Finding the pressure that gives SiGe3C2 (P3m1) a wanted lattice parameter c

For SiGe3C2 (P3m1), we look for the pressure that brings the lattice parameter c to 11.50 Å, within 0.02 Å. Each setting is calculated with GFN1-xTB, using tblite 0.8.0. The calculations are limited to 0, 1, 2 and 3 GPa, and no other settings are possible.

Starting at 0 GPa, the value comes out as 11.66 Å. So far the result is too high. From physics we know that pressure usually shortens the lattice parameters. Following that, the next run is at 2 GPa, which gives 11.38 Å. A linear estimate through the two latest runs points to about 1.1 GPa. Taking the nearest setting, 1 GPa, we obtain 11.50 Å. The result falls within the tolerance. No further runs are needed.